To identify which of 12 crystals that contain zinc reaches a minimum direct gap of 2.765 eV within 0.100 eV, the minimum direct gap is calculated candidate by candidate with PBE as implemented in CP2K.

As a starting point, the formation energy of each candidate, as determined in earlier calculations, is shown below.

```
candidate    structure  formation energy (eV/atom)
Mg2Zn3O5           R3m                      -1.880
Mg3ZnO4           C2/m                      -2.338
Sr2ZnP2           Ibam                      -0.961
MgZn5O6          P-4m2                      -1.587
MgZn2O3           Imm2                      -1.788
MgZnSiSnO6          R3                      -1.980
CaZnF4          P4/mmm                      -2.988
Zn5TeSe2S2         R3m                      -0.704
Zn2Sn2AsP3          C2                      -0.198
MgZnO2          P4/mmm                      -1.918
ZnGeO2            P3m1                      -1.020
Zn3Cd4Te6Se        R3m                      -0.579
```

Earlier results indicate that, within crystals that contain zinc, the minimum direct gap mostly falls as the formation energy rises: those with a higher formation energy have a smaller minimum direct gap. The search was directed on this basis.

The first candidate is ZnGeO2, for which a minimum direct gap of 0.665 eV is obtained. The result lies below the target. Accordingly, Mg3ZnO4, whose formation energy of -2.338 eV/atom is lower, is calculated next and gives 3.473 eV. A straight-line estimate through the latest two results gives a formation energy of about -2.006 eV/atom. Of the candidates not yet calculated, MgZnSiSnO6 lies nearest, at -1.980 eV/atom, and yields 2.716 eV. The target of 2.765 eV is reached within the tolerance, and the search was completed after three runs with this crystal.